Biaxial strain in the (001) plane that gives CdZnS2 (P-4m2) the wanted mean nearest-neighbour distance

At which biaxial strain in the (001) plane does the mean nearest-neighbour distance of CdZnS2 (P-4m2) come to 2.3762 Å? The answer is found by calculations with PBEsol in ABINIT 10.8.3. A deviation of up to 0.0010 Å is accepted. Only the settings -2.4, -1.2, 0, +1.2 and +2.4 % are available for runs.

The first run is at 0 %. It gives 2.3805 Å.

The value so far is too high. Since stretching a crystal usually moves its atoms apart, the next setting is taken from the side this points to. That setting is -1.2 %. It gives 2.3733 Å. Between -1.2 % and 0 % there is no further setting to try. The target of 2.3762 Å falls between their two results, but both miss the tolerance. The best available setting is -1.2 %, which gives 2.3733 Å. A linear estimate puts the target at roughly -0.7 %.